Searching over biaxial strain in the (0001) plane for a target mean nearest-neighbour distance in Mg2ZnO3 (P-3m1)

For Mg2ZnO3 (P-3m1) I wanted the biaxial strain in the (0001) plane at which the mean nearest-neighbour distance reaches 2.114 Å, within 0.001 Å. I searched for it with PBEsol calculations in SIESTA. The available settings are -0.75, 0, +0.75 and +1.5 %. No runs are possible between or beyond these values.

I began with a run at +0.75 % and got 2.122 Å.

At this point the result was too high. It is known that stretching a crystal usually moves its atoms apart, and that told me which side to search on. The next setting was 0 %, with a result of 2.114 Å. Since this lies within the tolerance, no further runs were needed. The search took two runs in total.